The goal was to identify which of 9 crystals of three elements has a volume per atom of 14.393 Å³ to within 0.400 Å³. For this purpose, the volume per atom was calculated with rSCAN in VASP, one candidate after another. The known values of the mean atomic mass for the candidates are collected in the following table.

| candidate | structure | mean atomic mass (u) |
|---|---|---|
| NdAu2Ge2 | I4/mmm | 137 |
| Ni2AuSn | Heusler | 108 |
| Pb2TeS | P4/mmm | 144 |
| LaYO3 | P3m1 | 55 |
| Sc2AlN3 | P-3m1 | 26 |
| WMoN2 | P6_3/mmc | 77 |
| TiNiSb | half-Heusler | 76 |
| Al5CuPt2 | Pm | 74 |
| TiTa2W | Heusler | 148 |

Since earlier results for crystals of three elements show that a larger volume per atom is mostly found where the mean atomic mass is higher, the search was directed accordingly.

We began with WMoN2, for which the calculation yields 9.995 Å³. The value falls short of the target, and we therefore selected Ni2AuSn, whose mean atomic mass of 108 u is higher. Its calculation gives 14.403 Å³. This candidate is accordingly the crystal in question, which brought the search to an end.